Our aim was to identify, among 12 crystals that contain germanium, a crystal with a minimum direct gap of 2.00 eV to within 0.07 eV. Each candidate's minimum direct gap was calculated in turn with B3LYP in PySCF 2.15.1. The structures used here were relaxed beforehand with PBEsol.

The mean atomic mass of every candidate is already known and is listed in the table below.

```
candidate,structure,mean atomic mass (u)
Si5Ge3,P-43m,44.8
Si3Ge,P3m1,39.2
SiGe3,P3m1,61.5
GeTe,R3m,100.1
SiGe,P-3m1,50.4
ZnCu2GeS4,I-42m,49.2
Si5Ge3,Pmm2,44.8
BaAlGeH,P3m1,59.5
SiGe3,P-3m1,61.5
GeSn2Te3,P-3m1,115.5
SiGe,zinc blende,50.4
GeC,wurtzite,42.3
```

The selection was guided by the trend seen earlier for crystals that contain germanium, in which a higher mean atomic mass mostly comes with a smaller minimum direct gap.

1. The first candidate was GeTe, whose minimum direct gap came out as 1.24 eV.
2. As that fell short of the target, SiGe3 (P3m1) followed, a crystal with a lower mean atomic mass (61.5 u), and it gave 1.25 eV.
3. With the value below the target, we moved to Si5Ge3 (P-43m), whose mean atomic mass of 44.8 u is lower, and found 1.75 eV.
4. This is too low, so we turned next to a crystal with a lower mean atomic mass, namely Si3Ge, whose mean atomic mass is 39.2 u. It gave 1.99 eV.

The search therefore stopped with this crystal as the one being looked for.